### TaNbC2 (P-6m2): setting the lattice parameter c by pressure

The question is which pressure brings the lattice parameter c of TaNbC2 (P-6m2) to 4.4310 Å, within 0.0040 Å. Calculations with PBE in VASP answer it. The set of possible settings is limited to 0, 5, 10 and 20 GPa.

The search starts at 5 GPa. The result is 4.4089 Å. The value so far is too low. It is known that pressure usually shortens the lattice parameters. This points to 0 GPa. The run there gave 4.4322 Å. This matches the target within the tolerance. The search ends here. By interpolation, the setting for exactly 4.4310 Å is about 0.26 GPa.